The question here is at which isotropic strain the width of the top valence band of ZnO (wurtzite) reaches 2.03 eV, within 0.02 eV. It is answered with r2SCAN calculations in the unnamed code. Calculations for this entry are available only at -4.77, -2.94, -0.75, 0 and +0.15 %.

The opening run is made at 0 % and comes out at 1.83 eV. The result is below what is sought. To learn which way the setting should change, a second calculation is done at -0.75 %, which gives 1.88 eV. A linear estimate from the last two results puts the target near -3.00 %, so the next run is at -2.94 %, the closest setting available, and gives 2.04 eV. With this the result falls inside the tolerance, so no further runs are needed.